I am looking for the thickness of a film with (010) faces at which the work function of ZrHfN (Cmmm) comes to 3.225 eV (within 0.002 eV), using PBE in CP2K. My runs are restricted to 3.8, 7.7, 11.5 and 15.4 Å.

I started at 3.8 Å, which gives 3.497 eV. Since the first value, taken at one end of the available settings, was too high, the remaining candidates all lie on a single side. Next comes 7.7 Å, and it gives 3.225 eV. This result lies within the tolerance, and I ended the search at this point.